For Cd3PbSe4 (Cm), the biaxial strain in the (100) plane is to be found at which the volume per atom equals 27.43 Å³ within 0.08 Å³. To this end, a series of calculations is performed in VASP with LDA. Runs were possible at -2.4, -1.2, 0, +1.2 and +2.4 % only, and the discussion below is confined to these settings.

At +2.4 %, the initial calculation yields a value of 28.15 Å³. At +1.2 %, the calculation gives 27.79 Å³. This setting was selected because the preceding value was too high and because stretching a crystal usually gives it more volume. The straight line defined by the last two results crosses the target at roughly 0.0 %. The run at 0 %, the nearest setting, gives 27.41 Å³. With this result, the target of 27.43 Å³ is met within the tolerance, and the search concludes after three runs.

The runs described above are collected in the table below, in the order in which they were carried out.

| strain (%) | volume per atom (Å³) |
|---|---|
| 2.4 | 28.15 |
| 1.2 | 27.79 |
| 0 | 27.41 |